GFN1-xTB calculations with tblite 0.8.0 locate the pressure giving BN (wurtzite) a minimum direct gap of 9.786 eV (tolerance 0.010 eV). The accessible settings are restricted to 0, 2.5, 5, 7.5 and 10 GPa.

Starting at 0 GPa gives 9.659 eV. The opening run at an extreme setting came out too low, which leaves settings on one side only. At 5 GPa, the value is 9.758 eV. Linear estimation puts the target at about 6.4 GPa. The nearest setting available is 7.5 GPa, giving 9.806 eV. No available setting reaches the target of 9.786 eV within tolerance. The results for the neighbours 5 GPa and 7.5 GPa lie on either side, with 7.5 GPa closest at 9.806 eV. A straight line between them meets the target at about 6.5 GPa.